The question here is which of 10 crystals that contain copper has a maximum zone-centre phonon frequency without LO shift of 224 cm⁻¹, within 20 cm⁻¹. We calculate the maximum zone-centre phonon frequency without LO shift for one candidate at a time, using MACE-MPA-0 in MACE 0.3.16.

For each candidate, the mean nearest-neighbour distance from earlier calculations is listed here.

```
candidate    structure  mean nearest-neighbour distance (Å)
Zn4Cu             C2/m                               2.6221
CuAu            P4/mmm                               2.7243
CuGe4Te2Se3       I4mm                               2.6502
Cu2AgPt          I-4m2                               2.6977
CdCu2GeO4        P-3m1                               1.9070
TaCuRh3W           R3m                               2.5545
InCu2Sb           Pmma                               2.6243
Lu2CuO4         I4/mmm                               2.0824
In5Cu6Ag          P3m1                               2.6608
Cu2GeSe3            Cm                               2.3942
```

In crystals that contain copper, as earlier results show, the maximum zone-centre phonon frequency without LO shift mostly decreases as the mean nearest-neighbour distance becomes larger. This served as our guide in the search.

1. The first candidate is CuGe4Te2Se3, and its maximum zone-centre phonon frequency without LO shift comes out as 200 cm⁻¹.
2. The result is below the target. We therefore pick Zn4Cu, whose mean nearest-neighbour distance is smaller at 2.6221 Å, and obtain 182 cm⁻¹.
3. Against expectation, Zn4Cu took us further from the target. The mean nearest-neighbour distance is clearly not the only factor, so we keep searching. To bring the value up, we take Cu2GeSe3, which has a smaller mean nearest-neighbour distance (2.3942 Å). This gives 241 cm⁻¹.

This is within the tolerance of the target value, so this crystal is the one we wanted and no further candidates need to be checked.